## Which of the films with (110) faces that contain oxygen has the wanted band gap

The task is to find, among 14 films with (110) faces that contain oxygen, a crystal with a band gap of 3.305 eV, to within 0.200 eV. Each candidate is calculated separately with PBE in Quantum ESPRESSO. For each candidate the mean nearest-neighbour distance is already known from previous calculations, as shown below.

| candidate | crystal structure | film | mean nearest-neighbour distance (Å) |
|---|---|---|---|
| Ba2ZnMoO6(110) | Fm-3m | 5.8 Å | 2.069 |
| Si5S8O2(110) | – | 10 Å, O at the surface | 1.981 |
| TaAlO4(110) | I4_1md | 9.2 Å | 1.882 |
| SnPbO2(110) | Imma | 5.9 Å | 2.185 |
| Na2SeO(110) | P4/mmm | 8.2 Å | 2.471 |
| SiO2(110) | C222_1 | 4.4 Å | 1.639 |
| MgO(110) | rock salt | 6.0 Å | 2.011 |
| Na6HgPb2O6(110) | – | 7 Å, Pb at the surface | 2.206 |
| SiCO4(110) | C222_1 | 4.5 Å | 1.440 |
| LaSO(110) | Cmce | 8.2 Å | 2.212 |
| CaO(110) | rock salt | 5.1 Å | 2.343 |
| Si4SO7(110) | – | 12 Å, S at the surface | 1.650 |
| LiGaO2(110) | P4/mmm | 8.5 Å | 1.972 |
| Na6Ca2HgO6(110) | – | 7 Å, Ca at the surface | 2.170 |

Earlier results for films with (110) faces that contain oxygen suggest a rule. Those with a larger mean nearest-neighbour distance mostly show a smaller band gap, and this steers the choice. For LiGaO2(110), the first candidate, the calculation gives 0.754 eV. Since the value is below the target, the next choice is SiO2(110), whose mean nearest-neighbour distance is smaller at 1.639 Å. The result is 5.439 eV. Drawing a straight line through the last two results gives a mean nearest-neighbour distance of about 1.791 Å for the target. Next, then, is TaAlO4(110) (1.882 Å), with 3.074 eV. We need a higher value and therefore a smaller mean nearest-neighbour distance. The next candidate, Si4SO7(110) (1.650 Å), yields 3.081 eV. The earlier results narrow the wanted mean nearest-neighbour distance to the range from 1.639 Å to 1.650 Å. None of the candidates not yet computed lies inside it, so the search stops here. The result closest to 3.305 eV was that of Si4SO7(110), 3.081 eV.